Calculations with PBE+D3(BJ) in VASP search 10 crystals that contain germanium for a minimum optical phonon frequency of 88.9 cm⁻¹, within 4.0 cm⁻¹. One candidate is calculated at a time.

Earlier calculations give the bulk modulus of each candidate. The table below lists them.

```
candidate        bulk modulus (GPa)
ZnGeN2 (R3m)                    155
SiGeS4 (P-4m2)                   33
GeSeS (P2_1/m)                   39
GeSeS (C2/m)                     39
LaYGeI2 (R3m)                    26
GeSeS (P6_3mc)                   39
GeS2 (P4_2/nmc)                  32
CdGeBr6 (R3)                     14
GeSeS (P-3m1)                    39
Ge2CO2 (I-4m2)                   65
```

The search was guided by earlier results for crystals that contain germanium. In these, the minimum optical phonon frequency is mostly higher where the bulk modulus is higher. SiGeS4 is calculated first. Its minimum optical phonon frequency comes out as 42.6 cm⁻¹. The result is too low. The next crystal, GeSeS (P2_1/m), has a higher bulk modulus of 39 GPa. It yields 88.9 cm⁻¹. This crystal is therefore the one sought.